Determination of the number of layers that sets the ionisation energy of SnF4 (I4/mmm)

For SnF4 (I4/mmm), the number of layers is varied until the ionisation energy equals 11.204 eV within 0.006 eV. Each run uses r2SCAN+rVV10 in VASP. The crystal structures were relaxed beforehand with r2SCAN+D3(BJ). Runs are possible only at the following settings: 1, 2, 3 and 4 layers.

Run 1 is made at 2 layers. Result: 11.322 eV. Too high. A second run at 1 layer is needed to see which way the value moves. It gives 11.207 eV. This is within the tolerance of the target, and the search stops after two runs.